### Search among films with (10-10) faces for a given surface energy

The question here is which of 10 films with (10-10) faces has a surface energy of 1.64 J/m², within 0.06 J/m². I calculated the surface energy for one candidate at a time with PET-OMat-S in UPET.

The mean nearest-neighbour distance of each candidate is known from earlier calculations and is listed in the following table.

```
candidate        crystal structure    film  mean nearest-neighbour distance (Å)
CoNi(10-10)                   R-3m   3.5 Å                               2.3878
IrSn(10-10)              NiAs type  13.8 Å                               2.6873
HfAlNi(10-10)                P-62m  17.7 Å                               2.5419
CdSn2Te3(10-10)              P-3m1  15.5 Å                               2.9920
Co3Ni2Ir(10-10)              P-3m1   6.6 Å                               2.4222
TiCrP(10-10)                 P-62m  16.5 Å                               2.3941
Zr2TaC3(10-10)               P-3m1   8.4 Å                               2.1702
Co2Pd(10-10)              P6_3/mmc   3.6 Å                               2.4193
CaNi2Si(10-10)            P6_3/mmc  10.3 Å                               2.4489
ScAlN2(10-10)                 R-3m   4.4 Å                               1.9316
```

In earlier results for films with (10-10) faces, those with a larger mean nearest-neighbour distance mostly had a lower surface energy. I relied on this when choosing the next candidate.

A first calculation for IrSn(10-10) gave 1.08 J/m².

This is too low, so I turned to a crystal with a smaller mean nearest-neighbour distance: CaNi2Si(10-10), whose mean nearest-neighbour distance is 2.4489 Å. It gave 1.61 J/m².

With this result inside the tolerance, this crystal is the one sought, found after two runs.